Among 11 crystals of space group P-4m2 that contain nitrogen, we look for a minimum optical phonon frequency of 28.16 cm⁻¹, within 6.00 cm⁻¹. The minimum optical phonon frequency of each candidate is calculated in turn, with PET-OMat-S in UPET 0.3.1.

From earlier calculations we already know the bulk modulus of every candidate. These values are collected in the following table.

```
candidate    bulk modulus (GPa)
Zr8N5                     164.3
Cd2Co3Ni3N2               181.5
In6Sb5N                    42.0
Li12CrMoN8                 83.4
CrFeN2                    198.1
RbScCuN2                   52.5
In4SbP2N                   59.4
YGaN2                     119.5
GaAlN2                    180.2
Y2AlInN4                  119.4
ScInN2                    125.5
```

The search is guided by a trend seen in earlier results for crystals of space group P-4m2 that contain nitrogen, where a higher bulk modulus mostly goes with a higher minimum optical phonon frequency. The first candidate is CrFeN2, and its minimum optical phonon frequency comes out as 184.30 cm⁻¹. Too high. We therefore choose Li12CrMoN8, with a lower bulk modulus of 83.4 GPa, and obtain 161.68 cm⁻¹. Since we are above the target, we move to a lower bulk modulus. The candidate is In6Sb5N (42.0 GPa), and it gives 24.94 cm⁻¹. This crystal is the one we were looking for, since its result lies within the tolerance of the target.